**Which of the crystals that contain platinum has the wanted minimum direct gap**

Which of 10 crystals that contain platinum has a minimum direct gap of 2.6 eV, within 0.1 eV? I calculated the minimum direct gap for one candidate at a time, using PBE in GPAW. The crystal structures had been relaxed with PBEsol before these calculations.

The mean atomic mass of each candidate is already known and is listed below.

<table>
<tr><th>candidate</th><th>mean atomic mass (u)</th></tr>
<tr><td>Hf2NiPtSn2 (R3m)</td><td>141.4</td></tr>
<tr><td>Zr2NiPtSn2 (R3m)</td><td>112.3</td></tr>
<tr><td>K2PtF6 (P-3m1)</td><td>43.0</td></tr>
<tr><td>PtP2 (Pa-3)</td><td>85.7</td></tr>
<tr><td>ScAgPt3O8 (R3m)</td><td>66.6</td></tr>
<tr><td>Rb4NiPtH4 (P4/mmm)</td><td>60.0</td></tr>
<tr><td>Sr2PtTeO6 (C2/m)</td><td>59.4</td></tr>
<tr><td>Mg2Pt3O8 (R-3m)</td><td>58.6</td></tr>
<tr><td>Sr2PtSO6 (C2/m)</td><td>49.8</td></tr>
<tr><td>LiPt2S3 (R-3m)</td><td>82.2</td></tr>
</table>

Among crystals that contain platinum, a higher mean atomic mass has mostly gone with a smaller minimum direct gap in earlier results. That guided the choice here. The first candidate is LiPt2S3, with a minimum direct gap of 0.8 eV. Below the target. K2PtF6 has a lower mean atomic mass, 43.0 u, and gives 2.6 eV. That meets the target of 2.6 eV, and the search stops after two runs.